The aim is to find the biaxial strain in the (001) plane at which the in-plane stress of ZnCd2SeS2 (I-4m2) reaches -0.3 GPa, within 0.1 GPa. Calculations with PBEsol in VASP answer this. Calculations could be carried out at -1, -0.5, +0.5 and +1 % and at no other settings.

The first run, at +1 %, gives 0.5 GPa.

The value obtained so far is too high. Since more stretching needs more tensile stress, the search moves to +0.5 %. This run gives 0.3 GPa.

A linear estimate from the last two points puts the target near -1.00 %. We run at -1 %, the closest setting available. The result is -0.6 GPa.

The last two runs suggest, on a straight line, a setting of about -0.50 %. The closest available choice is -0.5 %, which gives -0.3 GPa.

This value meets the target of -0.3 GPa within the tolerance. The search is complete.

The table below lists all runs described above, in the order in which they were made.

| strain (%) | in-plane stress (GPa) |
|---|---|
| 1 | 0.5 |
| 0.5 | 0.3 |
| -1 | -0.6 |
| -0.5 | -0.3 |